Which crystal to pick among films with (100) faces that contain tin for a target surface energy

We looked for a crystal among 12 films with (100) faces that contain tin whose surface energy is 0.66 J/m², within 0.05 J/m², calculating one candidate at a time using PBEsol in the unnamed plane-wave code. Earlier calculations give the following values of mean nearest-neighbour distance for the candidates.

```
candidate         crystal structure    film  mean nearest-neighbour distance (Å)
BeAg2SnSe4(100)                 I-4   5.9 Å                               2.3624
CuAuSn(100)                  I4/mmm   8.2 Å                               2.6243
CuAg2Sn(100)                 P2_1/m   9.8 Å                               2.6962
Ni3Sn2(100)                    Pnma   3.5 Å                               2.4874
BeAg2SnS4(100)                  I-4  14.1 Å                               2.2181
Na3Sn(100)                   I4/mmm   7.2 Å                               3.1340
SiGeSnN4(100)                P2_1/m  14.2 Å                               1.8024
La2Ni2Sn(100)                P4/mbm  11.2 Å                               2.6698
Ag2SnSeS2(100)               Cmc2_1  12.2 Å                               2.4259
Ca2SnO4(100)                   Pbam   8.6 Å                               2.1231
Sn2Pb3Te4Se(100)               I4mm   6.7 Å                               2.8767
ThCo2Sn2(100)                P4/nmm   8.8 Å                               2.4920
```

Earlier data on films with (100) faces that contain tin point the way here. Those with a larger mean nearest-neighbour distance mostly show a lower surface energy. A first calculation for SiGeSnN4(100) yields a surface energy of 1.90 J/m². Too high, so we looked for a larger mean nearest-neighbour distance. The choice is CuAuSn(100), whose mean nearest-neighbour distance is 2.6243 Å, and the result is 0.97 J/m². A linear estimate from the last two results points to a mean nearest-neighbour distance near 2.8983 Å. The closest remaining candidate is Sn2Pb3Te4Se(100), at 2.8767 Å, which yields 0.44 J/m². Drawing a straight line through the two most recent results gives a mean nearest-neighbour distance of roughly 2.7719 Å. Among those left, CuAg2Sn(100) (2.6962 Å) is nearest, and its result is 0.80 J/m². No match found. The guiding rule and the data gathered point to a mean nearest-neighbour distance from 2.6962 Å to 2.8767 Å, and none of the remaining candidates has one in that interval. Closest so far: CuAg2Sn(100), with 0.80 J/m².